# Screening crystals that contain cobalt for a target elastic constant C44

Target: an elastic constant C44 of 58 GPa, within 3 GPa. Candidates: 14 crystals that contain cobalt. Method: EAM in LAMMPS, one candidate per run. For each candidate, the volume per atom is known from earlier calculations. The values are as follows.

```
candidate          volume per atom (Å³)
CoNi9Pt2 (P4/mmm)                 11.26
Co3Pd2 (R-3m)                     12.86
CoCu3 (I4/mmm)                    11.64
Fe2CoNi (R-3m)                    11.26
FeCoPt2 (R-3m)                    12.78
CoNiPd2 (P3m1)                    13.17
Fe4CoNi3 (R3m)                    11.27
CoNi6Pd (P4/mmm)                  11.49
Co2NiCu (P4/mmm)                  11.23
CoNi3Pd4 (R-3m)                   13.20
Fe3Co4Pt (P4/mmm)                 11.38
CoNiPt2 (P3m1)                    12.96
Co2NiPt (P4/mmm)                  11.72
Co5CuAg6 (P3m1)                   14.37
```

This trend holds for crystals that contain cobalt in earlier results: a larger volume per atom mostly means a lower elastic constant C44. It guides the next choice.

A first calculation, for Co5CuAg6, gives 39 GPa. Since the value is too low, we try CoNi3Pd4. Its volume per atom of 13.20 Å³ is smaller. The result is 48 GPa. A linear estimate from the last two results points to a volume per atom near 11.90 Å³. The closest remaining candidate is Co2NiPt (11.72 Å³). Its result is 91 GPa. A straight line gives about 12.86 Å³ for the volume per atom. Among the remaining crystals, Co3Pd2 (12.86 Å³) is nearest. The result is 55 GPa. This crystal is the one sought, and the search stops.